Using Quantum ESPRESSO 7.5 and rev-vdW-DF2, we search for the strain along [010] under uniaxial stress at which Ge3SnSe3S (Pm) reaches a minimum direct gap of 0.849 eV within 0.006 eV. Calculations are available only at the following settings: 0, +1.2, +2.4 and +3.6 %.

A first calculation at 0 % returns 0.872 eV.

Our first choice was an extreme setting, and it produced a value that is too high. Only one side of the range is left to search. Running +2.4 % gives 0.760 eV.

With the target between the values for 0 % and +2.4 %, we choose +1.2 % in between and find 0.851 eV.

Here the result meets the target within the tolerance, and the search is complete after three runs.

For reference, all runs from this exercise are collected here in the order they were carried out.

```
strain (%)  minimum direct gap (eV)
0                             0.872
2.4                           0.760
1.2                           0.851
```